The task is to find, among 11 crystals that contain strontium, one with a longitudinal speed of sound of 4.731 km/s, to within 0.100 km/s. Each candidate needs its own PET-OMAD-S calculation in UPET.

We start from known values. The next table gives the volume per atom of each candidate from earlier work.

| candidate | volume per atom (Å³) |
|---|---|
| SrPb3 (Cu3Au type) | 30.206 |
| Sr2PI (R-3m) | 33.271 |
| SrPb3S4 (Pm-3m) | 25.959 |
| Sr2H2BrCl (P4mm) | 19.882 |
| Ba3Sr (Fm-3m) | 56.226 |
| SrAuSb (P6_3/mmc) | 27.229 |
| Sr3Zn6Sb3AsP2 (P31m) | 23.363 |
| BaSrO2 (P-6m2) | 18.324 |
| SrCa2SbN (P4/mmm) | 23.799 |
| Sr6HfO8 (Fm-3m) | 16.977 |
| Sr2FeH6 (Fm-3m) | 10.967 |

Among crystals that contain strontium, those with a larger volume per atom mostly have a lower longitudinal speed of sound in earlier results, and this guides our choice.

For SrPb3S4, the first candidate, you obtain 3.663 km/s. Too low, so you choose Sr6HfO8, whose volume per atom is smaller at 16.977 Å³. The calculation gives 5.643 km/s. A straight line through the last two results puts the target at a volume per atom of about 21.114 Å³. Of the candidates left, Sr2H2BrCl comes nearest with 19.882 Å³, and it gives 4.005 km/s. A linear estimate from the last two results points to a volume per atom near 18.594 Å³. The closest remaining candidate is BaSrO2 (18.324 Å³), which yields 4.675 km/s. That matches the target of 4.731 km/s, and the search ends after four runs.